The question is which of 11 crystals of space group R3m has a formation energy within 0.100 eV/atom of −2.656 eV/atom. Calculations with MACE-MPA-0+D3(BJ) in MACE 0.3.16 are made for one candidate after another.

For each candidate, the mean nearest-neighbour distance is available from earlier calculations. The table that follows gives these values.

| candidate | mean nearest-neighbour distance (Å) |
|---|---|
| Sc2Al2InN5 | 2.16 |
| YAlO3 | 2.01 |
| Zn2Pb3SeS4 | 2.67 |
| MoS2 | 2.41 |
| ScSb3Te2Se4 | 2.85 |
| Al2PN | 2.05 |
| In5SbAs2P2 | 2.61 |
| Ga2In2Bi3As | 2.71 |
| MgAl3GaCdO8 | 1.95 |
| ZnAlInO4 | 1.96 |
| CsBrO3 | 2.00 |

For crystals of space group R3m, earlier results link mean nearest-neighbour distance and formation energy. Those with a larger mean nearest-neighbour distance mostly have a higher formation energy. This relation guides the choice. The first calculation is for CsBrO3. It yields a formation energy of −0.963 eV/atom. Since the result is too high, MgAl3GaCdO8 is chosen next for its smaller mean nearest-neighbour distance of 1.95 Å. It yields −2.703 eV/atom. This value is within the tolerance. The search thus ends after two runs with this crystal.